Target: an ionisation energy of 4.4 eV, within 0.1 eV, among 11 films with (110) faces. Each candidate is calculated in turn with PW91 in GPAW. The crystal structures had been relaxed with PBE before these calculations. Below are the candidates with their band gap, obtained in earlier calculations.

```
candidate    crystal structure                    film  band gap (eV)
In2SbP(110)                  –  8 Å, Sb at the surface            0.6
InSb(110)          zinc blende                  18.8 Å            0.3
Ga2AsP(110)             Pmc2_1                   6.9 Å            1.4
AlAs(110)          zinc blende                  12.2 Å            1.0
Li2O(110)         antifluorite                   4.9 Å            3.0
ZnO(110)           zinc blende                  11.5 Å            1.1
SiGeO4(110)             C222_1                  10.2 Å            4.0
SiO2(110)               rutile                  12.0 Å            4.0
ZnSiP2(110)              I-42d                   5.7 Å            0.3
InP(110)                     –   8 Å, P at the surface            1.2
LiBO2(110)               I-42d                   4.5 Å            5.0
```

Within films with (110) faces, the band gap and the ionisation energy have tended to rise together: those with a larger band gap mostly have a higher ionisation energy. This informs the choice.

First up is SiGeO4(110), at 8.4 eV. That is too high, so a crystal with a smaller band gap is next: InSb(110), with a band gap of 0.3 eV. It gives 4.4 eV. That matches the target of 4.4 eV, and the search ends after two runs.